Target transverse strain for Mo4Se7S (Pm): search over strain along [100] under uniaxial stress

At which strain along [100] under uniaxial stress does the transverse strain of Mo4Se7S (Pm) reach -0.218 %, within 0.040 %? We answer this with PBE+D3(BJ) calculations in VASP. We can run the calculation at -2.4, -1.2, +1.2 and +2.4 %, but not at any other setting.

We start at +2.4 % and obtain -0.435 %. So far the result is too low. It is known that a crystal that is stretched in one direction usually shrinks across it. This points to -1.2 % as the next setting, which yields 0.225 %.

A linear estimate from the last two runs puts the target near +1.2 %. We run at +1.2 %, the closest available setting, and obtain -0.221 %. With -0.221 % at +1.2 %, the target of -0.218 % is met after three runs.